The question was which of 13 films that contain sodium had a surface energy of 0.55 J/m², within 0.02 J/m². We calculated the surface energy one candidate at a time, with SevenNet-l3i5 in SevenNet.

Earlier calculations gave the mean nearest-neighbour distance of each candidate. The table lists them.

```
candidate        crystal structure    film  mean nearest-neighbour distance (Å)
NaCuSe(100)                 P4/nmm   6.0 Å                                2.570
NaNiO2(100)                   C2/m  10.0 Å                                2.011
NaYbS2(11-20)                 R-3m   3.9 Å                                2.664
KNaF2(11-20)                  R-3m   8.7 Å                                2.375
NaMgF3(100)                   Pnma   5.5 Å                                2.009
NaLiGa2Te4(100)                I-4  10.1 Å                                2.674
Na2GaCoO4(010)                C2/m   5.9 Å                                1.989
NaBiO2(001)                   C2/c   4.8 Å                                2.158
Na2ZnGeO4(010)                C2/m   7.6 Å                                1.996
NaYS2(11-20)                  R-3m   3.9 Å                                2.612
NaF(001)                 rock salt   4.7 Å                                2.344
NaSnS2(11-20)                 R-3m   5.8 Å                                2.665
NaMgSb(001)                 P4/nmm   7.6 Å                                3.097
```

Among films that contain sodium, a larger mean nearest-neighbour distance had mostly gone with a lower surface energy in earlier results. We used this to choose.

The search began with Na2ZnGeO4(010), which gave 0.78 J/m².

This was too high. We picked NaF(001), with a larger mean nearest-neighbour distance of 2.344 Å. The result was 0.29 J/m².

The linear estimate gave a mean nearest-neighbour distance of about 2.159 Å. NaBiO2(001), at 2.158 Å, was the nearest candidate left. Its result was 0.24 J/m².

NaBiO2(001) did not follow the rule. Its result moved away from the target. Mean nearest-neighbour distance alone did not decide the outcome. We continued. A smaller mean nearest-neighbour distance is sought because the last value is too low. The candidate NaMgF3(100) (2.009 Å) is taken and gives 0.55 J/m².

This crystal met the target of 0.55 J/m². The search ended.